Among 12 crystals of space group C2/m that contain oxygen, we look for one whose band gap is 2.26 eV, to within 0.20 eV. Each candidate is calculated separately with r2SCAN, using GPAW 26.7.0. The crystal structures were not relaxed with the same method. That step had already been done with PBE.

Each candidate comes with a known mean atomic mass, listed here.

| candidate | mean atomic mass (u) |
|---|---|
| Sr2ZrSnO6 | 48 |
| HfCdO3 | 68 |
| InAu7O4 | 130 |
| InCu7O4 | 52 |
| Al2O3 | 20 |
| AlGaO3 | 29 |
| Y2HfTiO7 | 47 |
| GeSn3O8 | 46 |
| TlBiSeO | 127 |
| CuAgO2 | 51 |
| Si3SnO8 | 28 |
| Ga2O3 | 37 |

The choice is guided by what earlier results show for crystals of space group C2/m that contain oxygen. Within this group, a higher mean atomic mass mostly comes with a smaller band gap. Our starting candidate is AlGaO3. Its band gap turns out to be 3.81 eV. The result is above the target. We therefore choose a candidate with a higher mean atomic mass, namely InCu7O4 at 52 u, and obtain 0.65 eV. The last two results give a linear estimate. The target should lie at a mean atomic mass of about 40 u. Among those left, Ga2O3 is closest at 37 u. It yields 2.61 eV. From a linear estimate based on the last two runs, the target should lie at a mean atomic mass near 40 u. The closest candidate left is GeSn3O8, with 46 u. Its result is 1.28 eV. So the search ends without a match. Taking the results so far together with the rule that guided the search, the crystal we want should have a mean atomic mass between 37 u and 46 u, yet none of the candidates we have not tried falls in that range. The closest we came was Ga2O3, at 2.61 eV.